Among 14 crystals that contain oxygen, one with an effective electron mass of 0.218 mₑ, within 0.040 mₑ, is sought. Candidates are calculated one at a time with WC in Quantum ESPRESSO. The crystal structures had been relaxed beforehand with PBE. The following table gives, for each candidate, the band gap obtained in earlier calculations.

| candidate | structure | band gap (eV) |
|---|---|---|
| Sc2AlInO6 | Cm | 3.03 |
| La2ScAlO6 | P4/mmm | 2.88 |
| Ba2ZrTiO6 | Amm2 | 2.76 |
| Na2SO4 | Fddd | 4.99 |
| Ba2HfTiO6 | Fm-3m | 2.40 |
| MnHgPb2O4 | P4/mmm | 0.31 |
| Ta4AgBiO12 | P-1 | 2.52 |
| SrCaZr2Nb4O16 | C2 | 3.14 |
| KZr2BiO6 | C2/m | 3.00 |
| YGaO3 | R-3c | 3.62 |
| MgZn3Cd2O6 | P31m | 0.55 |
| Ba2TiPbO6 | Fm-3m | 1.27 |
| Mg2Zn3CdO6 | P31m | 1.11 |
| ScGa2InO6 | Cm | 1.80 |

For crystals that contain oxygen, earlier results show that a larger band gap mostly goes with a larger effective electron mass, and this guides the choice.

For La2ScAlO6, the first candidate, the effective electron mass comes out as 0.552 mₑ.

Since the result is too high, Ba2HfTiO6 is taken next, with its smaller band gap of 2.40 eV. It gives 0.657 mₑ.

For Ba2HfTiO6, the result departs from the target despite the rule of thumb. The band gap is evidently not the only factor, and the search proceeds. Since the result is too high, ScGa2InO6 is taken next, with its smaller band gap of 1.80 eV. It gives 0.254 mₑ.

This crystal is therefore the one sought, found after three runs.